The task is to find which of 16 crystals of four elements has an effective electron mass of 0.76 mₑ, within 0.03 mₑ. The effective electron mass is calculated for one candidate at a time, with PBEsol in the unnamed plane-wave code.

Earlier calculations supply the minimum direct gap. The table gives it for every candidate.

<table>
<tr><th>candidate</th><th>minimum direct gap (eV)</th></tr>
<tr><td>RbKAl2Cl8 (Cmmm)</td><td>3.629</td></tr>
<tr><td>Na4AgBr2F3 (Immm)</td><td>1.563</td></tr>
<tr><td>MgCoGeO4 (Imma)</td><td>0.780</td></tr>
<tr><td>Al3InSb2As2 (C2)</td><td>1.038</td></tr>
<tr><td>Ca2LaNbO6 (Fm-3m)</td><td>3.026</td></tr>
<tr><td>LaYGa2O6 (I-42m)</td><td>3.642</td></tr>
<tr><td>SrBiSbO6 (P312)</td><td>1.992</td></tr>
<tr><td>BaCaTi2O6 (R3m)</td><td>2.312</td></tr>
<tr><td>CaLa3As3S (P-6m2)</td><td>0.781</td></tr>
<tr><td>Ba2Ti3PbO9 (P4/mmm)</td><td>1.942</td></tr>
<tr><td>BaPIO2 (Cmcm)</td><td>1.976</td></tr>
<tr><td>K2BiSbTe4 (C2/m)</td><td>1.249</td></tr>
<tr><td>AlGa5As5P (P3m1)</td><td>0.649</td></tr>
<tr><td>Cs2CuBiCl6 (Fm-3m)</td><td>1.766</td></tr>
<tr><td>Mg3Al2SnO8 (Cm)</td><td>2.915</td></tr>
<tr><td>GaIn2AsP2 (Cc)</td><td>0.495</td></tr>
</table>

Earlier results for crystals of four elements show a trend. Those with a larger minimum direct gap mostly have a larger effective electron mass. This guides the choice. The rule applies only to crystals of four elements.

A first calculation for Mg3Al2SnO8 gives 0.34 mₑ. The result is too low. Next comes LaYGa2O6, with a larger minimum direct gap of 3.642 eV. Its value is 0.78 mₑ. It matches the target of 0.76 mₑ. The search stops after two runs.